The question is at which strain along [111] under uniaxial stress the uniaxial stress of Si (diamond) reaches 1.8 GPa, within 0.4 GPa. It is answered by SCC-DFTB calculations in DFTB+ 25.1. Only the settings -2, -1, +1 and +2 % can be used for the runs.

A first run at +2 % gives 3.6 GPa.

It is known that more stretching needs more tensile stress. With the current value too high, the search was therefore moved to −1 %, which gave −1.8 GPa.

A straight line through the last two runs reaches the target at about +1.0 %. The nearest available setting, +1 %, gives 1.8 GPa.

The target of 1.8 GPa is reached within the tolerance. No further settings were tried.